## Matching a wanted basal-plane phonon-limited resistivity at 300 K within a set of crystals of space group I4_1/amd

Among 11 crystals of space group I4_1/amd, one with a basal-plane phonon-limited resistivity at 300 K of 29.9 μΩ cm, within 2.0 μΩ cm, is sought. Calculations with r2SCAN in the unnamed plane-wave code are run one candidate at a time.

We start from known values of the Drude plasma energy. Earlier calculations give them for all candidates, as listed below.

<table>
<tr><th>candidate</th><th>Drude plasma energy (eV)</th></tr>
<tr><td>TiAl</td><td>2.9</td></tr>
<tr><td>LaGa2</td><td>3.9</td></tr>
<tr><td>NbAl</td><td>4.5</td></tr>
<tr><td>Sc2N</td><td>2.5</td></tr>
<tr><td>TaB2</td><td>8.9</td></tr>
<tr><td>Si</td><td>10.6</td></tr>
<tr><td>Sc2O</td><td>2.6</td></tr>
<tr><td>MoB2</td><td>7.2</td></tr>
<tr><td>LaSi2</td><td>5.0</td></tr>
<tr><td>NbB2</td><td>8.2</td></tr>
<tr><td>Sn</td><td>9.1</td></tr>
</table>

We choose candidates using a trend in earlier results for crystals of space group I4_1/amd. In these, the basal-plane phonon-limited resistivity at 300 K is mostly lower when the Drude plasma energy is higher.

1. First, NbB2 is calculated. The result is 9.2 μΩ cm.
2. The result is below the target. The next choice is MoB2, with a lower Drude plasma energy of 7.2 eV. It gives 27.0 μΩ cm.
3. This is under the target. Next is LaSi2, with a lower Drude plasma energy of 5.0 eV. The result is 20.3 μΩ cm.
4. The result for LaSi2 went the wrong way. The Drude plasma energy is clearly not the only factor. The search goes on. Since the value is too low, we move to a lower Drude plasma energy. The candidate is NbAl (4.5 eV), which gives 31.6 μΩ cm.

This matches the target of 29.9 μΩ cm. The search stops with this crystal.